### Determination of the strain along [010] under uniaxial stress yielding a specified mean nearest-neighbour distance for VCrSe2 (C2/m)

Calculations with PBE in VASP 6.6.1 were used to find the strain along [010] under uniaxial stress at which VCrSe2 (C2/m) attains a mean nearest-neighbour distance of 2.5775 Å, within 0.0004 Å. Results can be obtained at -2.4, -1.2, 0, +1.2 and +2.4 %, and at no other settings.

The calculation at 0 %, the first of the series, gave 2.5758 Å. As the value was too low and the direction of change was not yet known, a second run was made at +2.4 %. It gave 2.5702 Å. By a linear estimate, the target is reached at about -0.7 %. The run at the nearest setting, -1.2 %, yielded 2.5774 Å. The value agrees with the target of 2.5775 Å within the tolerance, and the search was therefore stopped after three runs.